Adjustment of biaxial strain in the (001) plane to reach a specified in-plane stress for NiPt3Si2Ge2 (Pm)

The biaxial strain in the (001) plane at which the in-plane stress of NiPt3Si2Ge2 (Pm) reaches 2.700 GPa, within 0.500 GPa, is determined from PET-OMat-S calculations performed with UPET 0.3.1. Only the settings -2.4, -1.2, +1.2 and +2.4 % were accessible to the calculations.

The search is started at -2.4 %, where -5.651 GPa is obtained. Because more stretching needs more tensile stress and the current value was too low, +1.2 % was chosen for the next run, giving 2.543 GPa. The result falls within the tolerance, and the search was terminated at this point.